This section determines the pressure at which Rb2SnCl6 (Fm-3m) attains a minimum direct gap of 4.847 eV, within 0.010 eV, using G0W0@PBE calculations carried out in VASP 6.6.1. The crystal structures had been relaxed beforehand with r2SCAN. Calculations are available at 0, 0.5, 1, 1.5 and 2 GPa and at no other settings.

We begin at 0 GPa, where the calculation yields 5.078 eV.

Too high a value from the first run, made at the end of the available range, leaves only one direction open. The next run therefore uses 1 GPa and gives 4.912 eV.

The linear estimate from the last two runs is about 1.39 GPa, and the nearest available setting, 1.5 GPa, yields 4.847 eV.

Since this falls within the tolerance, the search is complete.